The biaxial strain in the (001) plane at which AuTe2I (Pmma) reaches a target in-plane stress

At which biaxial strain in the (001) plane does the in-plane stress of AuTe2I (Pmma) come to -0.686 GPa, within 0.100 GPa? I answered this with calculations using PBE in CP2K 2026.2. Only -2.4, -1.2, +1.2 and +2.4 % can be used as settings.

Starting at -2.4 %, I obtain -1.396 GPa. I found the value to be too low. As more stretching needs more tensile stress, the next setting to try was -1.2 %, and it gave -0.693 GPa. That is close enough to the target of -0.686 GPa, and no further runs were needed.